### C (diamond): volume per atom against share of C replaced by Ge

Aim: find the share of C replaced by Ge at which C (diamond) has a volume per atom of 23.89 Å³, within 0.90 Å³. Method: PBE, run in GPAW. The available settings are 0, 12.5, 62.5, 87.5 and 100 %, and no others.

The search begins at 87.5 %, which gives 20.64 Å³. That is too low, and one run does not show which way to go. A second run at 100 % gives 23.97 Å³. That is within the tolerance, so the search ends here. An interpolation between the runs gives about 99.7 % for exactly 23.89 Å³.